Among 9 crystals of space group I4mm, which one has a band gap of 1.473 eV, within 0.070 eV? We calculate the band gap one candidate at a time with LDA in ABINIT.

To start with, this is the formation energy of each candidate from earlier calculations:

| candidate | formation energy (eV/atom) |
|---|---|
| Ca2ZrTiS2O4 | -3.0546 |
| ZrTiPb2O6 | -2.7073 |
| Zr2Hf2TiN5 | -2.2013 |
| ZrTiPb2S2O4 | -2.1961 |
| ZrTiGe2O6 | -2.5147 |
| BaTi2PbO6 | -3.0821 |
| BaHf2PbO6 | -3.3469 |
| ZrTiSn2S2O4 | -2.1627 |
| ZrTiCd2S2O4 | -2.1047 |

We lean on earlier results for crystals of space group I4mm here, which show that those with a higher formation energy mostly have a smaller band gap.

1. The first calculation is for ZrTiCd2S2O4, and the result is 0.591 eV.
2. We're below the target, so we pick ZrTiPb2O6, whose formation energy of -2.7073 eV/atom is lower. That gives 2.169 eV.
3. The linear estimate from the last two results is a formation energy of about -2.4415 eV/atom. Of those left, ZrTiGe2O6 is nearest, with -2.5147 eV/atom, and it comes out at 1.477 eV.

So the search stops here, since this crystal is the one we were after, found after three runs.